### Looking through crystals that contain gallium for a wanted mean nearest-neighbour distance

Search over 8 crystals that contain gallium for a mean nearest-neighbour distance of 2.3718 Å, to within 0.0100 Å. Calculations: PET-OMat-S in UPET, one crystal at a time. Candidates with their known mean atomic mass:

<table>
<tr><th>candidate</th><th>mean atomic mass (u)</th></tr>
<tr><td>Ga2FeF9 (P-3m1)</td><td>31</td></tr>
<tr><td>Al3GaIn2As6 (P3m1)</td><td>69</td></tr>
<tr><td>AlGaCo2Cu2Ru2 (P4mm)</td><td>68</td></tr>
<tr><td>LuGa3Te4 (I422)</td><td>112</td></tr>
<tr><td>Al2Ga2Ni7 (P-6m2)</td><td>55</td></tr>
<tr><td>Ga2InAs3 (Cmc2_1)</td><td>80</td></tr>
<tr><td>YSc2GaN4 (Pmmm)</td><td>38</td></tr>
<tr><td>Ga3In4AsP6 (Cm)</td><td>66</td></tr>
</table>

Past results for crystals that contain gallium: where the mean atomic mass is higher, the mean nearest-neighbour distance is mostly larger too. Choosing candidates on that basis.

First candidate: YSc2GaN4, mean nearest-neighbour distance 2.2257 Å. That is below the target. Moved to a higher mean atomic mass with Al2Ga2Ni7, at 55 u. Result: 2.3708 Å. This is the crystal sought (target 2.3718 Å). Search stopped after two runs.